# Searching among crystals of space group P3m1 that contain phosphorus for a crystal with a chosen Grüneisen parameter

Which of 10 crystals of space group P3m1 that contain phosphorus has a Grüneisen parameter of 0.423, to within 0.020? The Grüneisen parameter is calculated for one candidate after another with PBEsol in Quantum ESPRESSO 7.5.

Listed here is Debye temperature for the candidates, as found in earlier calculations.

```json
[
  {"candidate": "GaAlP2", "elastic Debye temperature (K)": 466.2},
  {"candidate": "Al2SbP", "elastic Debye temperature (K)": 358.3},
  {"candidate": "InBPN", "elastic Debye temperature (K)": 531.9},
  {"candidate": "B2PN", "elastic Debye temperature (K)": 1239.6},
  {"candidate": "Ga3P2N", "elastic Debye temperature (K)": 433.4},
  {"candidate": "AlBP2", "elastic Debye temperature (K)": 688.4},
  {"candidate": "GaBPN", "elastic Debye temperature (K)": 750.2},
  {"candidate": "In2AsP", "elastic Debye temperature (K)": 259.1},
  {"candidate": "AlInP2", "elastic Debye temperature (K)": 370.2},
  {"candidate": "Al2PN", "elastic Debye temperature (K)": 607.4}
]
```

For crystals of space group P3m1 that contain phosphorus, earlier results indicate that Grüneisen parameter is mostly larger where Debye temperature is higher. The search uses this to pick candidates.

Starting with B2PN, the calculation gives 1.108.

Too high. Next is Al2SbP, whose Debye temperature of 358.3 K is lower, with a result of 0.432.

Being within the tolerance, this crystal concludes the search.